For BeO (P4_2/mnm), the share of O replaced by S giving a reflectance at 589 nm of 8.96 %, to within 0.40 %, was sought through a series of calculations with HSE06 in VASP. Only the settings 0, 25, 87.5 and 100 % were open to calculation.

The search began at 87.5 %, where the calculation gave 14.24 %. Because the value was too high and the direction of change was not yet known, 0 % was tried next, with a result of 5.66 %.

The straight line through the two most recent results crossed the target near 34 %. At 25 %, the nearest available setting, the result was 9.00 %. The result lay within the tolerance around the target of 8.96 %, so no further run was made.